Among 10 crystals of space group I-4, a crystal with a band gap of 3.625 eV, within 0.100 eV, is sought. The candidates are calculated individually with r2SCAN+rVV10 in the unnamed plane-wave code. Values of the mean nearest-neighbour distance, known from earlier calculations, are listed for all candidates below.

```
candidate   mean nearest-neighbour distance (Å)
AlGaAg2S4                                  2.33
Cd4HgTe5                                   2.82
GaAg2BS4                                   2.13
Zn2SiSnP4                                  2.32
Sc2TaNbO8                                  1.93
SiSnPb2P4                                  2.45
BeCdSn2P4                                  2.33
Zr2GeSnO8                                  1.92
ZrHfSiGeO8                                 1.78
AlCu2BS4                                   2.07
```

In earlier results for crystals of space group I-4, the mean nearest-neighbour distance and the band gap mostly move in opposite directions, so that a larger mean nearest-neighbour distance tends to accompany a smaller band gap. This informs the choice of candidate.

Cd4HgTe5 is calculated first. Its band gap is 0.834 eV. The last value being too low, Zn2SiSnP4 follows, with a smaller mean nearest-neighbour distance of 2.32 Å. It returns 1.427 eV. Since the value falls short of the target, the next candidate has a smaller mean nearest-neighbour distance. This is Sc2TaNbO8 (1.93 Å), which yields 3.866 eV. Being too high, the last result points to a larger mean nearest-neighbour distance. AlCu2BS4, with 2.07 Å, is calculated next and gives 2.104 eV. The search is concluded without success. On the evidence so far, and following the rule that directed the search, a mean nearest-neighbour distance between 1.93 Å and 2.07 Å would be required. No candidate yet untried lies in that interval. The result nearest to it was 3.866 eV, obtained for Sc2TaNbO8.